This search determines the pressure that gives Ba2ZrTiO6 (Pmm2) a minimum direct gap of 2.606 eV within 0.007 eV. Each run is a PBEsol calculation in VASP. Only the following settings can be computed: 0, 3, 6 and 9 GPa.

The initial run is at 0 GPa. It gives 2.682 eV. The first run used the setting at one end of the range. Its value was too high. Only settings on one side are left, so 6 GPa is next. It gives 2.604 eV. This run is within the tolerance. No further settings are tried. The exact target of 2.606 eV lies at about 5.85 GPa when interpolated between the runs.